The task is to find the pressure at which the volume per atom of FeNi3 (Cu3Au type) reaches 10.71 Å³, within 0.02 Å³. Calculations with r2SCAN in VASP answer it. Only 0, 2.5, 5 and 7.5 GPa can be used. Other settings are not available for runs.

First run: at 0 GPa, the value is 10.85 Å³. So far the result is too high. Since pressure lowers the volume per atom, the search moves to 2.5 GPa. That run gives 10.72 Å³. That is close enough to 10.71 Å³. No further runs are needed.